### Biaxial strain in the (0001) plane as a control on the volume per atom of GaIn3N4 (P3m1)

We ask at which biaxial strain in the (0001) plane the volume per atom of GaIn3N4 (P3m1) reaches 14.796 Å³, within 0.030 Å³, and answer with CHGNet 0.3.0 calculations in the chgnet package. We treat the settings as a discrete list: -2, -1, 0, +1 and +2 %. A run at any value outside this list is not possible.

We begin at -2 %, which gives 14.648 Å³. So far the result is too low. We know that stretching a crystal usually gives it more volume. This points us to 0 %, and the run there gives 14.979 Å³. A straight line through the last two runs reaches the target at about -1.1 %. The nearest available setting is -1 %, which gives 14.812 Å³. The result matches 14.796 Å³ within the tolerance, which ends the search.